# Searching among crystals of space group C2/m for a given band gap

Which of 8 crystals of space group C2/m has a band gap of 0.201 eV, to within 0.050 eV? The band gap is calculated with LDA in CP2K, one candidate at a time. It should be borne in mind that the atomic positions and cell shapes come from a prior relaxation with PBE+D3(BJ).

For every candidate the mean atomic mass is known beforehand, as listed here.

```
candidate   mean atomic mass (u)
SiSn3S8                       53
MoSeS                         69
CdPTe3                       105
Sb2Te2S                      106
AlB3As4                       45
MgZnCl4                       39
ZrTi2SnTe8                   111
Hg6Si2O7                      91
```

We are guided by earlier results for crystals of space group C2/m: within this group, a higher mean atomic mass mostly goes with a smaller band gap. Take SiSn3S8 first. Its calculated band gap is 0.859 eV. The result is above the target. The next candidate should have a higher mean atomic mass, and MoSeS, at 69 u, gives 0.713 eV. That is too high, so we turn to a crystal with a higher mean atomic mass: CdPTe3, whose mean atomic mass is 105 u. It gives 0.180 eV. This is the crystal that meets the target of 0.201 eV, and we stop after three runs.